# Screening films that contain gallium by ionisation energy

Using PBEsol+D3(BJ) in SIESTA, we calculate the ionisation energy of 8 films that contain gallium one after the other until one of them comes within 0.1 eV of 6.7 eV. The crystal structures had been relaxed with PBE before these calculations.

The candidates and their band gap, as known from earlier calculations, are these:

<table>
<tr><th>candidate</th><th>crystal structure</th><th>film</th><th>band gap (eV)</th></tr>
<tr><td>GaInAsP(11-20)</td><td>R3m</td><td>8.3 Å</td><td>1.27</td></tr>
<tr><td>Al3Ga2Sb4As(11-20)</td><td>R3m</td><td>8.7 Å</td><td>0.79</td></tr>
<tr><td>GaIn2SbAs2(010)</td><td>Imm2</td><td>6.5 Å</td><td>0.32</td></tr>
<tr><td>GaInO3(100)</td><td>C2/m</td><td>12.9 Å</td><td>1.49</td></tr>
<tr><td>Al3GaAs3P(010)</td><td>Cm</td><td>10.0 Å</td><td>0.80</td></tr>
<tr><td>GaIn3N4(010)</td><td>Cm</td><td>3.5 Å</td><td>1.35</td></tr>
<tr><td>GaInP2(11-20)</td><td>R3m</td><td>6.1 Å</td><td>0.57</td></tr>
<tr><td>Ga3Sb2As(010)</td><td>Imm2</td><td>6.4 Å</td><td>0.21</td></tr>
</table>

In films that contain gallium, as earlier results show, the ionisation energy is mostly higher when the band gap is larger. This served as our guide in the search. First we calculate GaInAsP(11-20) and obtain 5.1 eV. The result is below the target. We therefore pick GaInO3(100), whose band gap is larger at 1.49 eV, and obtain 6.7 eV. This crystal therefore meets the requirement, which completes the search after two runs.